This example searches among 9 crystals that contain gallium. The goal is an effective electron mass of 0.397 mₑ, within 0.010 mₑ. Each run calculates one candidate with LDA in SIESTA. The structures used here come from an earlier relaxation with PBE.

From earlier calculations, each candidate has a known band gap. The table gives them.

```
candidate         band gap (eV)
Ga2Ge2O7 (C2/c)           2.245
Al2GaP2N (Imm2)           0.394
ScAlGa2As4 (Pm)           0.507
ZnGa2Se4 (I-42m)          0.846
Ga3InO6 (Cm)              1.477
AlGaSbP (R3m)             0.304
Al2GaAsP2 (P3m1)          1.163
GaB3P4 (P-43m)            0.380
Sc2AlGaO6 (R3)            4.354
```

Among crystals that contain gallium, a larger band gap mostly goes with a larger effective electron mass. This is known from earlier results, and it guides our choice.

1. We start with Ga3InO6. The result is 0.197 mₑ.
2. The value falls short of the target. Next is Ga2Ge2O7, with a larger band gap, namely 2.245 eV. The calculation gives 0.278 mₑ.
3. We are too low. A crystal with a larger band gap should help. Sc2AlGaO6 has 4.354 eV and gives 0.609 mₑ.

Summary of the search. Lower bound on the band gap: 2.245 eV. Upper bound: 4.354 eV. Both bounds follow from the results so far and the search rule. Untried candidates in this range: none. Closest result: Ga2Ge2O7, with 0.278 mₑ.